**The biaxial strain in the (0001) plane at which GaInTeSe (R3m) attains a chosen volume per atom**

For GaInTeSe (R3m), we searched for the biaxial strain in the (0001) plane that brings the volume per atom to 29.6 Å³, allowing a deviation of 0.1 Å³, using PBE+D3(BJ) as implemented in GPAW 26.7.0. Runs are available at -3, -1.5, 0, +1.5 and +3 % and at no other settings.

Beginning at 0 %, we find 29.4 Å³. The value so far is too low. Since stretching a crystal usually gives it more volume, the next run moved to +3 %, which gave 30.5 Å³. The results at 0 % and +3 % lie on either side of the target, so +1.5 %, which lies between them, is the next setting to try. It gives 30.0 Å³. The search ends without a match. Settings 0 % and +1.5 % are neighbours, and their results bracket the target of 29.6 Å³ without either falling within the tolerance. The closest is 0 %, with 29.4 Å³. Interpolating linearly between them puts the target at roughly +0.5 %.